Here we search 9 crystals of space group Cmcm for a Drude plasma energy of 4.15 eV, to within 0.10 eV. Each candidate is calculated in turn with PBEsol, using Quantum ESPRESSO 7.5. Earlier calculations already give the Fermi velocity of each candidate:

```
candidate	mean Fermi velocity (×10⁵ m/s)
BaSi	3.37
NbB	5.93
MoB	5.76
AlNi	6.12
VB	3.92
WB	6.58
NiP	6.47
ScSi	4.30
NiB	4.85
```

In earlier results for crystals of space group Cmcm, a higher Drude plasma energy mostly came with a higher Fermi velocity, so the Fermi velocity serves as a guide. First up is MoB, which gives 6.86 eV. That is too high, so a crystal with a lower Fermi velocity is next: VB, whose Fermi velocity is 3.92 ×10⁵ m/s. It gives 4.15 eV. This is the crystal we were looking for, found after two runs.